The search described here concerns the pressure at which the volume per atom of ReSeS (P6_3mc) attains 17.424 Å³, allowing a deviation of 0.050 Å³. It relies on calculations with PBE+D3(BJ), run in GPAW. For this purpose, computations are limited to the values 0, 1, 2, 3 and 4 GPa.

A first calculation is carried out at 3 GPa and returns 16.938 Å³.

The result so far is too low. The relation that pressure lowers the volume per atom determines the side on which the search continues, and the calculation at 2 GPa yields 17.180 Å³.

A straight line through the last two runs reaches the target at about 1.0 GPa. The nearest available setting is 1 GPa, which gives 17.456 Å³.

The result is therefore close enough to the target of 17.424 Å³, and the search ends after three runs.